## Adjusting the biaxial strain in the (001) plane until Ni5Pd3 (I4/mmm) has the wanted volume per atom

The question is at which biaxial strain in the (001) plane the volume per atom of Ni5Pd3 (I4/mmm) reaches 12.723 Å³, within 0.009 Å³. I answer it with MACE-MPA-0 calculations in MACE 0.3.16. I can run the calculations at -1, -0.5, 0, +0.5 and +1 % and at no other settings.

My first run is at −0.5 %. It gives 12.680 Å³. The value so far is too low. Since stretching a crystal usually gives it more volume, I move to 0 %, which gives 12.725 Å³.

That meets the target: at 0 % the value is 12.725 Å³, after two runs in all. Interpolating between the results, I estimate exactly 12.723 Å³ at about −0.022 %.